We require a crystal, from 14 crystals that contain bismuth, whose formation energy is -2.628 eV/atom (tolerance 0.100 eV/atom). Each candidate is calculated in turn with VASP 6.6.1 at the PBEsol level. For guidance, the mean atomic mass of each candidate, already known, is tabulated below.

```
candidate,mean atomic mass (u)
BiAs6 (C2/m),94.1
HgSnBi2 (R3m),184.3
Cu2Au2BiSb (I4mm),142.0
TiPbBi2O6 (Pmm2),76.9
KBiTe2 (R-3m),125.8
InBi (CsCl type),161.9
LaRu2BiO6 (R32),64.6
Ga4InBi3P2 (R3m),108.3
RuBiO3 (R3m),71.6
Ba2TaBiO6 (Fm-3m),76.1
InCoNi2Bi (P3m1),100.0
NaZr2BiO6 (Pmm2),51.0
Al4Bi3Sb (I4mm),107.1
BiFeO3 (C2/m),62.6
```

Among crystals that contain bismuth, a higher mean atomic mass has generally gone with a higher formation energy in earlier results, and the search is steered accordingly. We began with Al4Bi3Sb, which gives 0.082 eV/atom. Since the value is too high, the search moves to a lower mean atomic mass and takes NaZr2BiO6 (51.0 u), which yields -2.655 eV/atom. This crystal meets the requirement, and no further candidates need checking.